## Crystals of space group Fmmm screened for a target density of states near the Fermi level

Which of 9 crystals of space group Fmmm has a density of states near the Fermi level of 0.81 states/eV per atom, within 0.02 states/eV per atom? The density of states near the Fermi level is calculated for one candidate at a time, with PBE in VASP. The geometries entering these calculations come from an earlier relaxation with PBEsol. The table below lists the candidates together with their mean atomic mass, which is already known.

```
candidate  mean atomic mass (u)
NbMnB                        53
MnHg2Ge2                    120
W6Mo                        171
CoPdB                        59
WMo2                        125
CoPtB                        88
VMnB                         39
MnHg2Sn2                    139
MnGa2Hg2                    119
```

The choice is guided by earlier results for crystals of space group Fmmm, which show that those with a higher mean atomic mass mostly have a lower density of states near the Fermi level. Starting with MnHg2Sn2, the density of states near the Fermi level is found to be 0.37 states/eV per atom. This is too low, so a crystal with a lower mean atomic mass is chosen next: NbMnB, with a mean atomic mass of 53 u. It gives 0.76 states/eV per atom. The last two results indicate, by a linear estimate, a mean atomic mass of roughly 42 u. Among those left, VMnB with 39 u is nearest, and its result is 0.91 states/eV per atom. The rule guiding the search and the values computed so far both point to a mean atomic mass from 39 u to 53 u. Every candidate not yet tried lies outside this interval. The search therefore ends after three runs, with NbMnB closest at 0.76 states/eV per atom.